This section describes how I searched for the biaxial strain in the (001) plane at which the in-plane stress of SnSiO4 (C222_1) equals 0.37 GPa within 0.04 GPa, with calculations at the PBEsol level in VASP 6.6.1. Only -2, -1, +1 and +2 % can be used as settings.

A first run at -1 % results in -0.18 GPa. The value so far is too low. Since more stretching needs more tensile stress, I moved to +1 %, which gave 0.22 GPa. Drawing a straight line through the two most recent results puts the target at roughly +1.8 %. The nearest setting I can use is +2 %. It gives 0.40 GPa. This is within the tolerance of the target, so I stopped the search here.

I summarize every run from this section in the following table, in the order in which it was made.

| strain (%) | in-plane stress (GPa) |
|---|---|
| -1 | -0.18 |
| 1 | 0.22 |
| 2 | 0.40 |